### Finding the strain along [100] under uniaxial stress that gives Si2GeC5 (Cm) a chosen volume per atom

We look for the strain along [100] under uniaxial stress that brings the volume per atom of Si2GeC5 (Cm) to 9.63 Å³, within 0.01 Å³, using MACE-MPA-0 calculations in MACE. Runs are possible only at the following settings: -2, -1, 0, +1 and +2 %.

The first run, at 0 %, gives 9.69 Å³. So far the value is too high, and stretching a crystal usually gives it more volume. Hence the next run uses -1 %. Result: 9.62 Å³. The target 9.63 Å³ is met within the tolerance, and the search ends.